**Which value of the pressure brings YCd3 (Fm-3m) to the wanted lattice parameter a**

I wanted to find the pressure at which YCd3 (Fm-3m) has a lattice parameter a of 7.07 Å (tolerance 0.01 Å), so I ran UPET with PET-OMat-S at several settings. The settings available to me are 0, 1, 2, 3 and 4 GPa, and nothing in between.

At 0 GPa, the first result was 7.19 Å. The last result was too high, and since pressure usually shortens the lattice parameters, 2 GPa was the sensible next setting. That run gave 7.11 Å. Following a straight line through the last two results, I expected the target near 3.0 GPa. So I tried 3 GPa, the nearest setting, and got 7.08 Å. Close enough to the target, so I stopped here.